On the choice of biaxial strain in the (0001) plane that gives ZrS2 (CdI2 type) a desired volume per atom

We ask what biaxial strain in the (0001) plane brings the volume per atom of ZrS2 (CdI2 type) to 20.98 Å³, allowing a deviation of 0.08 Å³. The answer is sought through calculations with LDA in GPAW. At our disposal are runs at the settings -4.5, -3, -1.5 and 0 % and at no others, and it is within this set that the answer has to be found.

At −4.5 %, the starting point, the result is 19.38 Å³. It is known that stretching a crystal usually gives it more volume. With the current value too low, this fixes the side on which the search must continue, and the run with −3 % returned 19.93 Å³. The last two runs, joined by a straight line, suggest that the target is reached at about −0.1 %. We therefore take 0 %, the nearest setting, and obtain 20.99 Å³. The value is within the tolerance, so the search stops at this point.